### A search among crystals of space group C2 that contain oxygen for a specified bulk modulus

Which of 13 crystals of space group C2 that contain oxygen has a bulk modulus of 105.63 GPa, within 3.00 GPa? The bulk modulus is calculated for one candidate at a time with MACE-MPA-0 in MACE 0.3.16. Previous calculations give the following formation energies for the candidates.

```
candidate      formation energy (eV/atom)
LaYGe2O7                            -2.76
MgSi2SnO7                           -2.64
LaScSi2O7                           -3.35
LaTa2AlO8                           -3.12
Li4AlGa3O8                          -2.33
LaLuTa2O8                           -3.42
LaY2ScSi4O14                        -3.35
LaYSi2O7                            -3.38
AuB3O6                              -1.86
SrAg4PbO4                           -0.95
Na2AlInSi4O12                       -2.72
Mg3ZnHg2O6                          -1.73
Ta3NbGa4O16                         -2.55
```

In earlier results for crystals of space group C2 that contain oxygen, the formation energy and the bulk modulus mostly move in opposite directions, so that a higher formation energy tends to accompany a lower bulk modulus. This informs the choice of candidate. The first candidate is LaScSi2O7, with a bulk modulus of 132.87 GPa. Being too high, the last result points to a higher formation energy. LaYGe2O7, with -2.76 eV/atom, is calculated next and gives 104.92 GPa. Since the value is sufficiently close to the target of 105.63 GPa, this is the crystal that was being looked for. The search required two runs.